The search covers 15 crystals of three elements, with a target formation energy of -0.68 eV/atom and a tolerance of 0.08 eV/atom. Calculations are made with AM05 in SIESTA, one candidate at a time.

The candidates are listed with their known mean atomic mass.

```
candidate          mean atomic mass (u)
Li2ClF (P4/mmm)                   17.08
CsK3Au4 (Im-3m)                  129.76
MgHg2O3 (Cmc2_1)                  78.91
MgHg2Te3 (P3m1)                  134.71
NiCu2Sn (P2_1/m)                  76.12
Mg3ZnSe4 (P4/mmm)                 56.77
PdPtTe4 (P2/m)                   135.32
GaIn10Pb (C2)                    118.76
ScHfRu2 (P4/mmm)                 106.40
YAlN2 (R-3m)                      35.98
MgZnO2 (R-3m)                     30.42
Na3In2Cl5 (C2/m)                  47.59
AlGa2N3 (Cm)                      34.74
GaIn3Te4 (I-42m)                 115.57
Hg4TeO7 (F-43m)                   86.83
```

The choice is guided by a trend seen in earlier results for crystals of three elements: the mean atomic mass and the formation energy mostly rise together.

The search starts with GaIn10Pb, for which 0.02 eV/atom is obtained.

Since the value is too high, MgHg2O3 is calculated next for its lower mean atomic mass of 78.91 u. The result is -1.24 eV/atom.

A straight line through the last two results puts the target at a mean atomic mass of about 96.62 u. ScHfRu2 comes nearest among those left (106.40 u) and gives -0.67 eV/atom.

With three runs made in total, this crystal is identified as the one sought.